The question here is which strain along [001] under uniaxial stress gives Mn3Fe9Co4 (Pmmm) a transverse strain of -0.28 %, within 0.06 %. I calculated it with MEAM in LAMMPS 22 Jul 2025. Runs are possible at -1.5, -0.75, +0.75 and +1.5 % and at no other settings.

First run: -0.75 %, result 0.31 %.

The result so far is too high. Since a crystal that is stretched in one direction usually shrinks across it, I moved to +1.5 %, which gives -0.61 %.

A straight line through the last two runs reaches the target at about +0.69 %. The nearest setting available is +0.75 %, which gives -0.30 %.

The target of -0.28 % is met within the tolerance, and the search stops.